I looked for the share of Co replaced by Ni at which Co5Cu (Cm) has a Poisson's ratio of 0.294, allowing 0.002 either way, and used EAM in LAMMPS for every run. The available settings are 0, 20, 60, 80 and 100 %. No runs are possible between or beyond these values.

I began with a run at 20 % and got 0.328. The result lies above the target, but one run says nothing about the direction, so I added a run at 60 %. That gave 0.312.

The direction was right, but the step was too short, so the next run was at 100 %. It gave 0.295. Since this lies within the tolerance, no further runs were needed. The search took three runs in total.